At what pressure does the volume per atom of Zr (bcc) come to 22.613 Å³, within 0.020 Å³? Calculations with EAM in LAMMPS 22 Jul 2025 answer this. The computed data cover only the settings 0, 0.5, 1 and 1.5 GPa.

Initially, at 0 GPa, the value is 22.863 Å³.

The result is too high, and because pressure lowers the volume per atom, the correction points toward 1 GPa. The run there gives 22.599 Å³.

This is within the tolerance of the target, and the search ends.

Interpolation between the runs places the exact value of 22.613 Å³ at about 0.947 GPa.